For Cd2GeSnO6 (R3), the density depends on pressure. Which value gives 7.60 g/cm³, within 0.03 g/cm³? PBE calculations in GPAW 26.7.0 decide. The choice of settings is fixed. Calculations can be done at 0, 4, 8, 12 and 16 GPa, and at no other values.

We start at 0 GPa. The result is 7.23 g/cm³. Our value is too low. Because pressure raises the density, the search moves toward 4 GPa. That run gives 7.41 g/cm³. Next comes a linear estimate. The last two runs point to about 8.2 GPa. At 8 GPa, the closest setting, the result is 7.59 g/cm³. That is close enough to 7.60 g/cm³. The search stops after three runs.